**Looking through crystals of space group C2/c for a set value of minimum direct gap**

We are looking for a crystal with a minimum direct gap of 1.437 eV, give or take 0.080 eV, among 11 crystals of space group C2/c. Each candidate is calculated in turn with PBE, using CP2K.

The mean atomic mass of every candidate is already known and is listed below.

```
candidate  mean atomic mass (u)
CuSbS2                       62
GaCuSi2O6                    29
KFeS2                        40
Hg2As3I                     125
NbAg3O4                      60
K2GeO3                       33
K2SiO3                       26
GaAuS3                       73
K2CO3                        23
AgSbS2                       73
AgNbO3                       50
```

Earlier results for crystals of space group C2/c show that those with a higher mean atomic mass mostly have a smaller minimum direct gap, which guides the choice here.

Starting with K2CO3: 3.794 eV. Since that is too high, AgSbS2 is run next for its higher mean atomic mass (73 u). It gives 1.350 eV. The value falls short, so we pick CuSbS2, with a lower mean atomic mass of 62 u. Result: 0.891 eV. Against expectation, CuSbS2 lands further from the target. Mean atomic mass is evidently not the only factor, and the search continues. As the result is below the target, the next candidate should have a lower mean atomic mass. AgNbO3, at 50 u, comes out at 2.424 eV. The last two results, joined by a straight line, point to a mean atomic mass of about 58 u. Running NbAg3O4 (60 u), the nearest remaining, gives 1.435 eV. That matches the target of 1.437 eV. Search closed after five runs.